At which biaxial strain in the (001) plane does the minimum direct gap of CdGeP2 (I-42d) reach 0.87 eV, within 0.01 eV? To answer this, we ran LDA calculations in VASP 6.6.1. Keep in mind that results exist only at -1, -0.5, 0, +0.5 and +1 %.

The search begins at 0 %, with a result of 0.82 eV. Too low so far. To see which way the value moves, we add a run at -0.5 %, which gives 0.86 eV. It is within the tolerance, so the search is done after two runs.